### Exercise: matching a density within a set of crystals that contain selenium

We are given 14 crystals that contain selenium and need one with a density of 5.7 g/cm³, to within 0.1 g/cm³. Candidates are calculated one by one using PBE+D3(BJ) in VASP 6.6.1.

The table gives the known mean atomic mass of the candidates.

| candidate | structure | mean atomic mass (u) |
|---|---|---|
| Sb8Te3Se2S7 | Pm | 87 |
| TiW3Te2Se6 | Pmm2 | 111 |
| As2Se2S | C2/m | 68 |
| Re2TeSe2S | P-3m1 | 115 |
| TiSnSe4 | P3m1 | 80 |
| ZrSn4Se10 | P-3m1 | 90 |
| WSeS | C2/m | 98 |
| LaVSe4 | P2/m | 84 |
| W3MoSe4S4 | Cm | 91 |
| TiMoTeSe3 | P3m1 | 85 |
| Zr3Se2S4 | P-1 | 62 |
| Hf2TeSe3 | Pm | 120 |
| Ta2Re2Se3S5 | Pm | 94 |
| BiSe | rock salt | 144 |

For crystals that contain selenium, a higher mean atomic mass mostly goes with a higher density, as earlier results show. We use this to choose. The first candidate is W3MoSe4S4, whose density comes out as 8.1 g/cm³. To bring the result down, the search picks a crystal with a lower mean atomic mass: Zr3Se2S4 (62 u). It gives 4.5 g/cm³. Next, a linear estimate gives a mean atomic mass of about 72 u, and As2Se2S, with 68 u, is the closest candidate left. It gives 5.1 g/cm³. From a linear estimate, the target corresponds to a mean atomic mass near 74 u. The closest remaining crystal is TiSnSe4, at 80 u, and its result is 5.7 g/cm³. Here we have found the crystal in question, and no further run is needed.